The biaxial strain in the plane normal to [001] at which CsSnI3 (cubic perovskite) reaches a desired energy above the undeformed crystal

This search asks which biaxial strain in the plane normal to [001] gives CsSnI3 (cubic perovskite) an energy above the undeformed crystal of 5 meV/atom, to within 1 meV/atom. Each step is an LDA calculation in the unnamed plane-wave code. We can compute the crystal only at -3, -2.4, -1.8 and −0.6 %.

At −0.6 %, the calculation returns 1 meV/atom. The current value is too low. It is known that the energy rises as the crystal is deformed further, so the search shifts to −1.8 % and finds 5 meV/atom. The value falls inside the tolerance around the target, which ends the search after two runs.